The aim is to find the biaxial strain in the (0001) plane at which the density of AlGaIn2O6 (R3) reaches 6.476 g/cm³ within 0.010 g/cm³. Each run uses PBEsol in Quantum ESPRESSO. Only the settings 0, +1, +2 and +3 % are available for calculation.

A first calculation at +2 % gives 6.331 g/cm³. The last result was too low. The relevant physical fact is that stretching a crystal usually lowers its density. Accordingly, 0 % was chosen next. This run gave 6.482 g/cm³. The deviation from 6.476 g/cm³ is within the tolerance. In total, the search took two runs.